Calculations with PET-OMat-S, performed in UPET 0.3.1, are used to determine the pressure at which Cu (fcc) attains a mean nearest-neighbour distance of 2.53 Å, to within 0.01 Å. The set of settings at which calculations were possible is limited to 0, 4, 8 and 16 GPa.

Calculated at 0 GPa, the value is 2.55 Å.
The value obtained so far is too high. Since pressure usually brings the atoms closer together, the next run uses 8 GPa, which gives 2.51 Å.
A linear estimate from the last two runs places the target near 4.0 GPa. The closest setting that can be used is 4 GPa, and there the value is 2.53 Å.
The result is therefore within the tolerance, and the search concludes.

The complete sequence of runs is given in the table that follows, beginning with the earliest.

<table>
<tr><th>pressure (GPa)</th><th>mean nearest-neighbour distance (Å)</th></tr>
<tr><td>0</td><td>2.55</td></tr>
<tr><td>8</td><td>2.51</td></tr>
<tr><td>4</td><td>2.53</td></tr>
</table>